Our task is to find, among 13 point defects in crystals that contain oxygen, a crystal whose gap between filled and empty levels is 0.5 eV, within 0.1 eV. We use PBEsol in Quantum ESPRESSO and calculate one candidate after another.

Here is the change in volume per atom for each candidate, as found in earlier calculations:

```json
[
  {"candidate": "ZrO2", "crystal structure": "P2_1/c", "defect": "Y-doped, cell of 24 atoms", "change in volume (%)": 2.40},
  {"candidate": "Ba3SrNb2O9", "crystal structure": "P-3m1", "defect": "F-doped, cell of 30 atoms", "change in volume (%)": -0.56},
  {"candidate": "Hf3TiO8", "crystal structure": "P-43m", "defect": "Cu-doped, cell of 48 atoms", "change in volume (%)": 0.04},
  {"candidate": "MgCr2O4", "crystal structure": "I4_1/amd", "defect": "Ag-doped, cell of 28 atoms", "change in volume (%)": 2.26},
  {"candidate": "RbNaH2O2", "crystal structure": "Pm", "defect": "Ag-doped, cell of 36 atoms", "change in volume (%)": -5.24},
  {"candidate": "Na2Ta4O11", "crystal structure": "R-3c", "defect": "Li-doped, cell of 34 atoms", "change in volume (%)": 0.08},
  {"candidate": "Si3GeO8", "crystal structure": "Cmmm", "defect": "F-doped, cell of 24 atoms", "change in volume (%)": 3.60},
  {"candidate": "In2Ge2O7", "crystal structure": "C2/m", "defect": "N-doped, cell of 33 atoms", "change in volume (%)": 0.42},
  {"candidate": "TiO2", "crystal structure": "P6_222", "defect": "16.7% N", "change in volume (%)": 2.34},
  {"candidate": "In2Si2O7", "crystal structure": "C2/m", "defect": "14.3% N", "change in volume (%)": 1.85},
  {"candidate": "MgZnO2", "crystal structure": "P4/mmm", "defect": "Sb-doped, cell of 32 atoms", "change in volume (%)": 6.06},
  {"candidate": "Li2ZrWO6", "crystal structure": "R3", "defect": "Mo-doped, cell of 40 atoms", "change in volume (%)": -0.10},
  {"candidate": "LaAlO3", "crystal structure": "Cmcm", "defect": "Zn-doped, cell of 30 atoms", "change in volume (%)": 0.28}
]
```

To choose well, we use what earlier results show for point defects in crystals that contain oxygen, namely that a larger change in volume per atom mostly comes with a smaller gap between filled and empty levels.

1. The first candidate is Mo-doped Li2ZrWO6, which gives 2.8 eV.
2. Since the result is too high, the next candidate should have a larger change in volume per atom. We take F-doped Si3GeO8 (3.60 %) and get 0.0 eV.
3. If we draw a straight line through the last two results, the target falls at a change in volume per atom of about 2.94 %. The closest remaining candidate is Y-doped ZrO2 (2.40 %), which gives 0.0 eV.
4. We are below the target, which points to a smaller change in volume per atom. The next candidate is In2Si2O7 with 14.3% N, with a change in volume per atom of 1.85 %, and it gives 0.5 eV.

This crystal meets the target of 0.5 eV, so no more candidates need to be checked. In total the search took four runs.